For Sn (Ia-3), the share of Sn replaced by Ge giving a volume per atom of 27.255 Å³ (within 0.600 Å³) is determined by a series of r2SCAN runs in GPAW. Calculations are available for 0, 25, 50, 75 and 100 % only.

The search is started at 75 %, which gives 23.572 Å³. With the value too low and only one run available, the direction is unknown. A second run is therefore made at 100 %, giving 21.140 Å³.

The direction was wrong, so the setting is changed to 50 %, on the opposite side. At 50 %, 26.243 Å³ is obtained. The last step went the right way but not far enough, so 25 %, further on, is tried next. It gives 28.998 Å³. No available setting gives a value within the tolerance. The target of 27.255 Å³ lies between the results for 25 % and 50 %, which are neighbours. Of these, 50 % is closer, at 26.243 Å³, and a linear estimate places the target at about 41 %.